Which of 10 crystals of three elements has a minimum direct gap within 0.10 eV of 2.11 eV? Candidates are calculated one by one with HSE06+D3(BJ) in the unnamed plane-wave code. Before the present calculations, each structure was relaxed with r2SCAN+D3(BJ). The following table gives the known mean atomic mass of each candidate.

| candidate | structure | mean atomic mass (u) |
|---|---|---|
| AuC2N3 | Cmcm | 43.8 |
| ScSiSe3 | R-3 | 62.0 |
| ZrHfS4 | P-3m1 | 66.3 |
| WMo3S8 | Imm2 | 60.7 |
| MgH6C2 | P2_1/c | 6.0 |
| ZnH6C2 | P2_1/c | 10.6 |
| H8Se3C16 | P2_12_12_1 | 16.2 |
| HfTiS4 | P-3m1 | 59.1 |
| HfSnS4 | P-3m1 | 70.9 |
| Te3H8C16 | P2_12_12_1 | 21.6 |

The candidates are crystals of three elements. For such crystals of three elements, earlier results link a higher mean atomic mass with a smaller minimum direct gap in most cases. The choice relies on this link.

Starting with H8Se3C16, the result is 3.50 eV. The result is too high, so the next candidate has a higher mean atomic mass: AuC2N3, at 43.8 u. It gives 3.17 eV. Since the value is above the target, a crystal with a higher mean atomic mass is chosen next. This is ScSiSe3 (62.0 u), which gives 2.15 eV. This crystal meets the target, which ends the search.